Which pressure gives InSb (zinc blende) a density of 6.08 g/cm³, allowing 0.04 g/cm³? The answer comes from calculations with PET-OMat-S+D3(BJ), run in UPET. Runs can only be done at 0, 2, 4 and 8 GPa. Nothing in between is available.

The first run, at 8 GPa, gives 6.43 g/cm³. So far the result is too high. It is known that pressure raises the density. This points to 2 GPa as the next setting, and it gives 5.86 g/cm³. A straight line through the last two runs reaches the target at about 4.3 GPa. The nearest available setting is 4 GPa, which gives 6.06 g/cm³. This meets the tolerance, which ends the search after three runs.

The table lists all runs described above, in the order in which they were made.

```
pressure (GPa),density (g/cm³)
8,6.43
2,5.86
4,6.06
```